Using TPSS in VASP, we look for the number of layers at which SnS2 (P6_3mc) has a band gap of 1.350 eV, give or take 0.020 eV. All calculations start from structures relaxed with PBE+D3(BJ). Calculations are only available at the following settings: 1, 2, 3 and 4 layers.

Our first run is at 2 layers and gives 1.544 eV. The result is too high, and with just one run the direction is unclear. We therefore try 3 layers, which gives 1.438 eV. That moved in the right direction, though not far enough. The next run is at 4 layers, further on, and gives 1.356 eV. That is inside the tolerance for a target of 1.350 eV, so we stop after three runs.